**Biaxial strain in the (001) plane and the maximum zone-centre phonon frequency without LO shift of LaAs (rock salt)**

The aim was to find the biaxial strain in the (001) plane at which the maximum zone-centre phonon frequency without LO shift of LaAs (rock salt) reached 150 cm⁻¹, within 2 cm⁻¹. Each run was a PBE+D3(BJ) calculation in CP2K. Runs were possible only at -3.6, -2.4, -1.2 and 0 %.

A first run was made at 0 %, giving 138 cm⁻¹. Starting from an extreme setting gave a value that was too low. With every remaining setting on one side, -2.4 % was tried next, and the result was 165 cm⁻¹. A linear estimate from the last two runs put the target at about -1.1 %, so the next run was at -1.2 %, the closest setting available. It gave 151 cm⁻¹. That value was close enough to 150 cm⁻¹, and the search stopped there, having taken three runs.